### The density of crystals of space group P4/mmm that contain molybdenum: a search for a given value

Of 11 crystals of space group P4/mmm that contain molybdenum, the aim was to identify one with a density of 13.3 g/cm³, to within 0.2 g/cm³. The density was obtained with LDA in GPAW 26.7.0, candidate by candidate. The following table lists the known mean atomic mass of each candidate.

| candidate | mean atomic mass (u) |
|---|---|
| V3Mo | 62.2 |
| Ti2RuMo | 73.2 |
| TiMoCN | 42.5 |
| TaMo2 | 124.3 |
| WMo2 | 125.2 |
| AlMo | 61.5 |
| VW2MoSi8 | 61.6 |
| TaMoN2 | 76.2 |
| Ti2VMoSi8 | 38.9 |
| WMoSi4 | 65.4 |
| RuMo | 98.5 |

Earlier results for crystals of space group P4/mmm that contain molybdenum showed that those with a higher mean atomic mass mostly had a higher density, and this guided the choice of candidates.

Starting with WMo2, the density was found to be 13.8 g/cm³.

As the result lay above the target, TaMo2 was taken next for its lower mean atomic mass of 124.3 u, and it gave 13.2 g/cm³.

This crystal therefore matched the target of 13.3 g/cm³, and the search was complete after two runs.